Which strain along [100] under uniaxial stress brings the band gap of Ga5InN6 (Cm) to 1.30 eV, within 0.01 eV? PBE+D3(BJ) calculations in GPAW 26.7.0 give the answer. Before these calculations, the crystal structures had been relaxed with PBEsol. Runs are possible only at 0, +1, +2 and +3 %.

The first run, at 0 %, gives 1.36 eV. Because the first run already sits at the end of the available range and its result is too high, the search continues on the one remaining side with +2 %, which yields 1.24 eV. From the last two runs, a straight line points to about +1.0 %. Running at the nearest setting, +1 %, gives 1.30 eV. This is within tolerance of the target, so the search ends.